This search looked for the biaxial strain in its plane that brought the band gap of Mo2SeS3 (single layer) to 1.53 eV, within 0.01 eV, using revPBE calculations in PySCF. The structures used here had first been relaxed with PBEsol. Only -1, -0.5, 0, +0.5 and +1 % were available as settings for the runs.

The search began at 0 %, which gave 1.75 eV. The value exceeded the target, and one run alone gave no direction. A run at -0.5 % followed and gave 1.79 eV. Since the value had moved away from the target, the next setting was +1 %, in the other direction. It gave 1.53 eV. That value was close enough to 1.53 eV, and the search stopped there, having taken three runs.